One at a time, 9 crystals that contain tungsten are examined with G0W0@PBE in VASP to find a crystal whose band gap comes to 1.328 eV, within 0.020 eV. All structures entered the calculations already relaxed, the relaxation having been done with rev-vdW-DF2.

Each candidate's mean atomic mass is known from the outset and appears in the table below.

```
candidate	mean atomic mass (u)
NbReW2S8 (Pmm2)	75
WMo3S8 (Pmm2)	61
WMoTe3S (P3m1)	116
WMo3Te6S2 (Pm)	108
W3MoTeSe2S5 (Pm)	91
WMoSe4 (Cc)	99
W3MoSe3S5 (Pm)	87
WMoSe4 (Pmma)	99
WO2 (P6_3/mmc)	72
```

For crystals that contain tungsten, earlier work suggests a general tendency: where the mean atomic mass is higher, the band gap is mostly smaller. The search makes use of this. Beginning with WO2, the band gap is found to be 1.730 eV. The last result lies above the target, which points to a crystal with a higher mean atomic mass. WMoSe4 (Pmma), at 99 u, produces 1.231 eV. The target should lie near a mean atomic mass of 94 u, by a straight line through the last two results. W3MoTeSe2S5 has 91 u, the nearest value left. The calculation gives 1.230 eV. The outcome for W3MoTeSe2S5 runs against the rule of thumb and takes the value away from the target. Other factors besides the mean atomic mass must play a part, and the search continues. Since the value is too low, the next candidate should have a lower mean atomic mass. W3MoSe3S5, with 87 u, gives 1.325 eV. That matches the target of 1.328 eV, so this crystal is the one being looked for.